### Search among crystals that contain silicon for a given minimum direct gap

This search looks for a minimum direct gap of 5.549 eV, within 0.300 eV, among 13 crystals that contain silicon. Each candidate is calculated in turn, using HSE06 in VASP. The crystal structures were relaxed with LDA before these calculations. Each candidate's mean atomic mass is already known. It is listed below.

<table>
<tr><th>candidate</th><th>structure</th><th>mean atomic mass (u)</th></tr>
<tr><td>SiO2</td><td>P6_222</td><td>20</td></tr>
<tr><td>SiGe</td><td>zinc blende</td><td>50</td></tr>
<tr><td>SiGe</td><td>wurtzite</td><td>50</td></tr>
<tr><td>Si2GeO6</td><td>C222</td><td>25</td></tr>
<tr><td>SiC</td><td>wurtzite</td><td>20</td></tr>
<tr><td>TiSiO4</td><td>Cmmm</td><td>23</td></tr>
<tr><td>MoSi2</td><td>P6_222</td><td>51</td></tr>
<tr><td>Si5GeN8</td><td>Pm</td><td>23</td></tr>
<tr><td>SnSiO4</td><td>Cmmm</td><td>35</td></tr>
<tr><td>Si3As4</td><td>P-43m</td><td>55</td></tr>
<tr><td>SiO2</td><td>P3_221</td><td>20</td></tr>
<tr><td>Si2CO6</td><td>C222</td><td>18</td></tr>
<tr><td>SiGe</td><td>Imm2</td><td>50</td></tr>
</table>

The choice follows a trend seen in earlier results for crystals that contain silicon. When the mean atomic mass is higher, the minimum direct gap is mostly smaller. Candidate 1 is Si3As4, with a result of 0.911 eV. This is too low. So a crystal with a lower mean atomic mass is next: SnSiO4, with 35 u. It gives 4.303 eV. A straight line through the last two results points to a mean atomic mass of about 28 u. So Si2GeO6, with 25 u, is next. This gives 6.593 eV. No crystal was found. The mean atomic mass of the wanted crystal is expected to lie between 25 u and 35 u, given the results and the rule that guided the search. None of the remaining candidates falls there. The nearest value came from Si2GeO6: 6.593 eV. The search used three runs in total.